This search aims to find the biaxial strain in the (001) plane at which Na2ZnBr4 (Pnma) attains a mean nearest-neighbour distance of 2.5580 Å, to within 0.0006 Å, using PBEsol calculations in VASP 6.6.1. Because the runs could be performed only at -1.6, -0.8, 0, +0.8 and +1.6 %, the search for the wanted value is restricted to these settings.

A first calculation at 0 % gives 2.5514 Å. The value so far was too low. Because stretching a crystal usually moves its atoms apart, the next run used +0.8 %, which gave 2.5548 Å. Following a linear estimate of about +1.55 % from the last two runs, we take the closest available setting, +1.6 %, which gives 2.5582 Å. This lies within the tolerance, so the search ends here.